Using PBEsol in the unnamed plane-wave code, I searched for the pressure at which Zr2Ni (I4/mcm) has a mean nearest-neighbour distance of 2.6642 Å, within 0.0020 Å. Settings other than 0, 1.5, 3 and 6 GPa could not be run, so only those values are covered.

Starting at 0 GPa, the result is 2.6751 Å. The value so far is too high. Since pressure usually brings the atoms closer together, the next setting to try is 1.5 GPa, which gave 2.6648 Å. Close enough: the result is within tolerance, and two runs were needed in total.